Which pressure gives Sc2ZnSnO6 (P-6m2) the wanted lattice parameter a

PET-OMat-S calculations in UPET are used to find the pressure that gives Sc2ZnSnO6 (P-6m2) a lattice parameter a of 3.478 Å. A result within 0.002 Å counts as a match. No setting other than 0, 2, 4 and 8 GPa is open for a run.

The first run, at 0 GPa, gives 3.523 Å. So far the result is too high. Since pressure usually shortens the lattice parameters, the search moves to 4 GPa. The value there is 3.499 Å. A straight line through the last two runs reaches the target at about 7.5 GPa. The nearest available setting is 8 GPa. It gives 3.478 Å. The search ends here, after three runs. The result is within the tolerance.